Matching a target band gap within a set of crystals that contain nitrogen

The aim of this numerical experiment is to find, among 10 crystals that contain nitrogen, one whose band gap is 3.17 eV within 0.08 eV. The band gap is calculated with B3LYP in VASP, one candidate at a time. As a preliminary step, the crystal structures had been relaxed with PBE, and these structures were then used unchanged.

For every candidate the mean atomic mass is known in advance, and it is given in the table below.

| candidate | structure | mean atomic mass (u) |
|---|---|---|
| Sc2AlInN4 | P3m1 | 35.97 |
| Sn3N4 | I-43d | 58.88 |
| YSc2AlGaInN6 | C2 | 39.53 |
| YScGaN3 | P3m1 | 40.93 |
| Al2InN3 | Cmc2_1 | 35.13 |
| Sc2InN3 | P-3m1 | 41.13 |
| YScInN3 | P3m1 | 48.45 |
| YAl2N3 | Cm | 30.82 |
| YScAlN3 | P3m1 | 33.81 |
| AlGa2N3 | Cm | 34.74 |

For crystals that contain nitrogen, earlier results indicate that a higher mean atomic mass mostly comes with a smaller band gap, so the next candidate is picked accordingly. We begin with Sn3N4, and the calculation gives 1.46 eV. To raise the value toward the target, a crystal with a lower mean atomic mass is chosen next: Sc2InN3, at 41.13 u, which gives 2.58 eV. By a straight line through the last two results, the target lies near a mean atomic mass of 31.78 u. YAl2N3 comes closest among the rest (30.82 u) and gives 3.87 eV. From the last two results on a straight line, the target lies at about 36.41 u in mean atomic mass. The run on Sc2AlInN4 (35.97 u) gives 3.14 eV. The crystal therefore matches the target within the tolerance and is the one the search was looking for.